Search over biaxial strain in the (001) plane for a chosen density of GeSn (Fmmm)

The question is at which biaxial strain in the (001) plane the density of GeSn (Fmmm) reaches 6.36 g/cm³, within 0.02 g/cm³. This is answered by calculations with PBE in CP2K 2026.2. Calculations can be carried out at 0, +1.5, +3 and +4.5 % only.

A first calculation was made at +1.5 %, giving 6.31 g/cm³. The value so far is too low. Since stretching a crystal usually lowers its density, the next run uses 0 %, which gives 6.43 g/cm³. Neither 0 % nor +1.5 % gives a result within tolerance, although the target of 6.36 g/cm³ lies between them and no setting exists in between. The nearer of the two is +1.5 %, at 6.31 g/cm³. Interpolating linearly, the target would be reached at about +0.9 %.